Calculations with HSE06@PBE in GPAW 26.7.0 are used to establish the number of layers that gives GaS (P-6m2) a minimum direct gap of 3.62 eV, to within 0.05 eV. The geometries used here had been relaxed with PBE+D3(BJ). No settings other than 1, 2, 3 and 4 layers are available for runs.

Starting at 4 layers, the calculation yields 2.61 eV. The first run was made at an extreme of the available settings, and the value obtained was too low. Only the settings on one side therefore remain, and 3 layers is taken next. It gives 2.75 eV.

The result moved toward the target without reaching it. Continuing to 2 layers gives 3.02 eV. The direction is correct, but a larger step is needed. At 1 layer, a value of 3.60 eV is found. The target of 3.62 eV is thus reached within the tolerance, and the search ends here.